**Search among crystals of space group R3m for a given maximum zone-centre phonon frequency without LO shift**

The question is which of 8 crystals of space group R3m has a maximum zone-centre phonon frequency without LO shift of 211.56 cm⁻¹, within 20.00 cm⁻¹. The maximum zone-centre phonon frequency without LO shift is calculated with optB86b-vdW in VASP, one candidate after the other. The following table gives the known mean nearest-neighbour distance of the candidates. All values are from earlier calculations.

<table>
<tr><th>candidate</th><th>mean nearest-neighbour distance (Å)</th></tr>
<tr><td>ZnHgSe2</td><td>2.522</td></tr>
<tr><td>In2TeSe</td><td>2.765</td></tr>
<tr><td>Al2TeSe</td><td>2.565</td></tr>
<tr><td>Al2CS</td><td>2.039</td></tr>
<tr><td>GeS</td><td>2.558</td></tr>
<tr><td>WS2</td><td>2.415</td></tr>
<tr><td>Si3Ge</td><td>2.372</td></tr>
<tr><td>BN</td><td>1.450</td></tr>
</table>

The choice follows a trend seen in earlier results for crystals of space group R3m. When the mean nearest-neighbour distance is larger, the maximum zone-centre phonon frequency without LO shift is mostly lower.

The search begins with BN, which gives 1341.20 cm⁻¹. The result is above the target. Next is Al2TeSe, whose mean nearest-neighbour distance is larger, at 2.565 Å. It gives 436.61 cm⁻¹. Above the target, so we move to a larger mean nearest-neighbour distance. In2TeSe has 2.765 Å and gives 204.39 cm⁻¹. This crystal meets the target of 211.56 cm⁻¹. The search ends here.